### Matching a desired maximum zone-centre phonon frequency without LO shift across crystals that contain lead

The aim is to identify one of 10 crystals that contain lead with a maximum zone-centre phonon frequency without LO shift of 529.1 cm⁻¹, accurate to 20.0 cm⁻¹, and PBEsol calculations in VASP are carried out candidate by candidate.

For each of the candidates, the mean nearest-neighbour distance has already been calculated in earlier work, and these values are collected in the table below.

```
candidate          mean nearest-neighbour distance (Å)
PbBi (R-3m)                                       3.20
Li2PbO3 (C2/c)                                    2.15
SnPb3Te4 (R3m)                                    3.18
BaSn2PbO6 (I4mm)                                  2.18
CaLi2PbO4 (I-42m)                                 2.04
ZrPb3 (I4/mmm)                                    3.15
TiPbTeO2 (P4mm)                                   2.21
PbS2 (Fd-3m)                                      2.67
SnPb2Se3 (P-3m1)                                  3.01
Zn5PbTe5S (P3m1)                                  2.59
```

For crystals that contain lead, earlier results show that the mean nearest-neighbour distance and the maximum zone-centre phonon frequency without LO shift mostly move in opposite directions, with a larger mean nearest-neighbour distance usually coinciding with a lower maximum zone-centre phonon frequency without LO shift, and the search made use of this.

Calculated first, SnPb3Te4 has a maximum zone-centre phonon frequency without LO shift of 85.0 cm⁻¹. The value lies below the target, which points to a candidate whose mean nearest-neighbour distance is smaller. For TiPbTeO2, with 2.21 Å, the result is 418.6 cm⁻¹. Because the last value is too low, CaLi2PbO4 is chosen next for its smaller mean nearest-neighbour distance of 2.04 Å, yielding 534.9 cm⁻¹. This value matches the target of 529.1 cm⁻¹ within the tolerance, so this crystal is the one sought.